At which biaxial strain in the (001) plane does the volume per atom of SiSn2Pb (Pmm2) come to 32.818 Å³, within 0.030 Å³? This was determined from MACE-MPA-0 calculations in MACE. Within this study, runs can be made at -1.5, -0.75, 0, +0.75 and +1.5 % and at no other setting.

Our initial setting of +1.5 % gives 32.954 Å³. At this stage the result was too high. It is known that stretching a crystal usually gives it more volume, so +0.75 % was chosen next, giving 32.799 Å³. Since this result is within the tolerance, no further runs were needed. In total, the search took two runs. Between the runs, interpolation places 32.818 Å³ at about +0.842 %.